# Setting the band gap of Mg3BN3 (P4/mmm) by varying the thickness of a film with (110) faces

The aim is the thickness of a film with (110) faces at which Mg3BN3 (P4/mmm) has a band gap of 0.790 eV, to within 0.020 eV. Calculations use TPSS in VASP. Before these calculations, all structures had been relaxed with HSE06. The available settings are 4.4, 6.5, 8.7 and 10.9 Å. No other setting can be run.

Starting at 10.9 Å, the result is 0.617 eV. The first run used the setting at one end of the range, and its result was too low. Only settings on one side remain, so the next run used 6.5 Å, which gave 0.786 eV. Since the result is within the tolerance, the search ends.